**Finding the biaxial strain in the (0001) plane that sets the density of C (P6_3/mmc)**

At which biaxial strain in the (0001) plane does the density of C (P6_3/mmc) reach 2.154 g/cm³, within 0.009 g/cm³? Calculations with optB88-vdW in VASP 6.6.1 answer this. Only the values -1.2, 0, +1.2 and +2.4 % can be sampled in the calculations.

A first run at 0 % yields 2.267 g/cm³. The value is too high at this point. We moved to +1.2 %, since stretching a crystal usually lowers its density. The new value is 2.209 g/cm³. A linear estimate from the last two runs puts the target near +2.3 %. The closest setting is +2.4 %. It gives 2.153 g/cm³. The value is within the tolerance. No further runs are needed. The search took three runs.